Adjustment of strain along [001] under uniaxial stress to reach the required uniaxial stress of CoRu7 (Amm2)

The objective was a uniaxial stress of 4.8 GPa (tolerance 0.5 GPa) for CoRu7 (Amm2), adjusted through the strain along [001] under uniaxial stress. Runs were done in VASP with PBEsol. The calculations could be set up at -1, -0.5, +0.5 and +1 % and at no other settings.

At +0.5 %, the initial run yielded 2.4 GPa. Because more stretching needs more tensile stress, and because the value so far was too low, the search continued with +1 %. This run gave 4.7 GPa. This was within the tolerance, and the search ended after two runs.